### Dependence of the density of CrMoN2 (Cm) on biaxial strain in the (100) plane

The biaxial strain in the (100) plane at which CrMoN2 (Cm) attains a density of 8.073 g/cm³, within 0.020 g/cm³, is sought through calculations with PBEsol in VASP 6.6.1. The computed data cover only the settings -1.2, 0, +1.2 and +2.4 %.

Initially, at −1.2 %, the value is 8.292 g/cm³. It is known that stretching a crystal usually lowers its density. As the value obtained so far is too high, 0 % is chosen next and yields 8.193 g/cm³. By a straight line through the two latest runs, the target lies at about +1.5 %, so +1.2 % is next, giving 8.071 g/cm³. The target of 8.073 g/cm³ is thus met within the tolerance.